The question for PbAs2O6 (P-31m) is at which share of As replaced by Sb its lattice parameter a reaches 5.383 Å, within 0.020 Å. We answer it with SevenNet-l3i5 calculations in SevenNet 0.13.0. Only the settings 0, 25, 50, 75 and 100 % are available for runs.

A first run at 75 % yields 5.285 Å. This is too low. A single run says nothing about which way the value moves, so we tried 50 % as well and got 5.189 Å.

The direction was wrong. On the other side, at 100 %, the result is 5.381 Å. The value is within the tolerance, and we stopped the search at this point, after three runs in total.